It is to be found which of 13 films with (110) faces that contain nickel reaches a maximum atomic spin moment of 0.69 μB to within 0.10 μB. For this, PBE calculations in SIESTA are run on one candidate at a time. All calculations were performed on structures previously relaxed with PBEsol.

The following table lists the density of states near the Fermi level of the candidates, taken from earlier calculations.

```json
[
  {"candidate": "Ni(110)", "crystal structure": "fcc", "film": "4.9 Å", "DOS within 0.2 eV of the Fermi level (states/eV per atom)": 2.05},
  {"candidate": "MnNi(110)", "crystal structure": "CsCl type", "film": "12.2 Å", "DOS within 0.2 eV of the Fermi level (states/eV per atom)": 0.58},
  {"candidate": "MnCoNiPt(110)", "crystal structure": "Pmm2", "film": "6.4 Å", "DOS within 0.2 eV of the Fermi level (states/eV per atom)": 1.04},
  {"candidate": "CoNiRu2(110)", "crystal structure": "Pmmm", "film": "8.4 Å", "DOS within 0.2 eV of the Fermi level (states/eV per atom)": 1.37},
  {"candidate": "FeNi(110)", "crystal structure": "P4/mmm", "film": "3.4 Å", "DOS within 0.2 eV of the Fermi level (states/eV per atom)": 1.31},
  {"candidate": "FeCoNi(110)", "crystal structure": "I4mm", "film": "8.7 Å", "DOS within 0.2 eV of the Fermi level (states/eV per atom)": 1.09},
  {"candidate": "CoNiPd(110)", "crystal structure": "I4mm", "film": "5.5 Å", "DOS within 0.2 eV of the Fermi level (states/eV per atom)": 1.35},
  {"candidate": "Mn2CoNi(110)", "crystal structure": "P4/mmm", "film": "6.1 Å", "DOS within 0.2 eV of the Fermi level (states/eV per atom)": 1.08},
  {"candidate": "VNiP(110)", "crystal structure": "half-Heusler", "film": "3.8 Å", "DOS within 0.2 eV of the Fermi level (states/eV per atom)": 1.16},
  {"candidate": "Mn2ZnNi(110)", "crystal structure": "P4/mmm", "film": "8.2 Å", "DOS within 0.2 eV of the Fermi level (states/eV per atom)": 0.60},
  {"candidate": "Fe2NiSi(110)", "crystal structure": "F-43m", "film": "3.9 Å", "DOS within 0.2 eV of the Fermi level (states/eV per atom)": 0.79},
  {"candidate": "NiAuPd2(110)", "crystal structure": "–", "film": "8 Å, Au at the surface", "DOS within 0.2 eV of the Fermi level (states/eV per atom)": 1.35},
  {"candidate": "Co2NiPd(110)", "crystal structure": "Pmmm", "film": "6.2 Å", "DOS within 0.2 eV of the Fermi level (states/eV per atom)": 1.16}
]
```

In choosing candidates, use is made of earlier results for films with (110) faces that contain nickel, in which a smaller maximum atomic spin moment was mostly found where the density of states near the Fermi level was higher.

A first calculation was made for FeNi(110), giving 2.93 μB. That is too high, so the next candidate should have a higher density of states near the Fermi level: Ni(110), with a density of states near the Fermi level of 2.05 states/eV per atom. It gives 0.73 μB. Since this crystal meets the target, it is taken as the result of the search, which required two runs.